The search described here concerns the biaxial strain in the (001) plane at which the minimum direct gap of WO3 (P-42_1m) attains 2.1 eV, allowing a deviation of 0.1 eV. It relies on calculations with r2SCAN, run in VASP. Only the settings -1.2, 0, +1.2 and +2.4 % are accessible to calculation.

An initial calculation at 0 % yields 1.5 eV.

The result lies below the target. Since one run alone does not show which way to go, a further calculation follows at +2.4 %. It yields 2.1 eV. This agrees with the target within the tolerance, so no further calculation is required.